Choice of pressure for a required minimum direct gap in In2Ge2O7 (C2/m)

We need the pressure that brings the minimum direct gap of In2Ge2O7 (C2/m) to 2.700 eV, within 0.020 eV. Runs are made with r2SCAN in GPAW. We can run at 0, 1.5, 3 and 6 GPa and at no other setting.

Start at 3 GPa. Result: 2.869 eV.

The value is above target. To find the direction, we run at 0 GPa. Result: 2.706 eV.

This is within the tolerance. The search ends after two runs.